# Finding the biaxial strain in the (010) plane that gives W3MoS8 (Imm2) a chosen band gap

The question here is at which biaxial strain in the (010) plane the band gap of W3MoS8 (Imm2) reaches 0.897 eV, within 0.010 eV. I answered it with PBE+D3(BJ) calculations in VASP. The calculations can only be done at -2, -1, 0, +1 and +2 %.

The first run, at +1 %, gives 0.821 eV. This is too low. One result is not enough to tell which way to change the setting. I therefore tried +2 %, which gives 0.704 eV. A linear estimate from the last two runs puts the target near +0.4 %. The closest setting I can use is 0 %. The result there is 0.849 eV. Following a straight line through the last two points, the target lies near -0.7 %. The next run is therefore at -1 %. It gives 0.870 eV. I drew a straight line through the last two results. It meets the target at about -2.3 %. The nearest setting is -2 %, which gives 0.894 eV. This result is within the tolerance of the target. The search ends here.

All runs are collected in the following table. They appear in the order in which they were done.

| strain (%) | band gap (eV) |
|---|---|
| 1 | 0.821 |
| 2 | 0.704 |
| 0 | 0.849 |
| -1 | 0.870 |
| -2 | 0.894 |